**Search over biaxial strain in the (001) plane for a chosen density of Si4GeSn3 (Cmm2)**

At what biaxial strain in the (001) plane does the density of Si4GeSn3 (Cmm2) come to 4.33 g/cm³ within 0.01 g/cm³? I determined this with r2SCAN calculations in VASP. The available runs cover -0.8, 0, +0.8 and +1.6 % and nothing in between.

Starting at 0 %, I obtain 4.41 g/cm³. With the value too high, I used what is known from physics: stretching a crystal usually lowers its density. That pointed me to +1.6 %, and the run gave 4.32 g/cm³. That is within the tolerance, so I ended the search here after two runs.